### Dependence of the volume per atom of Sr2SiCO6 (R32) on the biaxial strain in the (0001) plane

At what biaxial strain in the (0001) plane does the volume per atom of Sr2SiCO6 (R32) come to 16.357 Å³, within 0.020 Å³? To find out, calculations were run with PBE in CP2K. Calculations are available only at the settings 0, +1, +2 and +3 %.

The initial run is made at 0 % and gives 16.059 Å³. It is established that stretching a crystal usually gives it more volume. Since the value so far is too low, the search moved to +2 %, where the calculation gave 16.264 Å³. A linear estimate from the last two results places the target near +2.9 %. The closest setting that can be used is +3 %, and it yields 16.366 Å³. This meets the target of 16.357 Å³ within the tolerance, and the search concludes after three runs.